Suppose we need a crystal with a band gap of 1.945 eV, within 0.200 eV, from a set of 12 crystals of three elements. Calculations with HSE06 in VASP are done for one candidate after another.

Earlier calculations provide the volume per atom of each candidate, and we list these values here.

```
candidate  structure  volume per atom (Å³)
AlAuTe2        I-42d                 29.96
Ca3SnSe4       Pm-3m                 26.57
Bi3As5Te6         Pm                 29.63
In2TeSe         Fmmm                 31.06
ZnCdTe2       Pmc2_1                 32.02
BaTiO3           R3m                 12.92
Ge2Bi2O7       Fd-3m                 11.84
TaNO          P2_1/c                 10.60
GeSnO4           I-4                 19.60
Li2AlPt        F-43m                 13.55
B4AsP3         I-42m                 12.01
HfTiSe4           Pc                 21.34
```

Earlier results for crystals of three elements show that those with a larger volume per atom mostly have a smaller band gap. This guides the choice of the next candidate.

For TaNO, the first candidate, the result is 3.130 eV. Being above the target, this points to a larger volume per atom, so we try GeSnO4 at 19.60 Å³. It yields 4.712 eV. Contrary to the rule of thumb, GeSnO4 takes us further from the target. The volume per atom alone does not decide the outcome. Since the result is too high, we move to ZnCdTe2, whose volume per atom of 32.02 Å³ is larger. Its result is 1.765 eV. This is the crystal that was sought, so the search ends here.